We seek, among 13 films that contain gallium, a crystal whose ionisation energy equals 4.30 eV to within 0.04 eV. Each candidate is computed in turn with PW91 in SIESTA. All structures had previously been relaxed at the PBEsol level.

Previously calculated values of the band gap for all candidates are collected in the table that follows.

```
candidate,crystal structure,film,band gap (eV)
GaAs(110),zinc blende,14.1 Å,0.869
Al3Ga2Sb5(100),C2,9.7 Å,0.539
Y2ScGaN4(010),Cm,8.1 Å,0.626
VGaC2(11-20),P6_3mc,5.0 Å,0.349
GaIn2SbAs2(11-20),P3m1,4.3 Å,1.477
Ga2In2As3P(010),Cm,6.2 Å,0.385
AlGaS3(010),C2/m,3.6 Å,1.532
AlGa2P2N(100),Imm2,3.6 Å,1.125
Ga3SbAs2(100),C2,18.5 Å,0.686
Al2GaIn2As5(010),Cm,8.3 Å,1.211
Al2GaAs3(100),Imm2,6.0 Å,0.285
GaCuSe2(110),I-42d,7.9 Å,1.272
Ga2AsN(11-20),P3m1,3.6 Å,2.064
```

Within films that contain gallium, previous results link a larger band gap mostly to a higher ionisation energy. The next candidate is chosen with this in mind.

For GaIn2SbAs2(11-20), the first candidate, the calculated ionisation energy is 4.99 eV. A smaller band gap is needed, and GaAs(110) (0.869 eV) is calculated next, returning 4.84 eV. Since the value is too high, VGaC2(11-20) is tried next, having a smaller band gap of 0.349 eV. It yields 4.33 eV. The result matches the target of 4.30 eV, so this crystal is the one sought.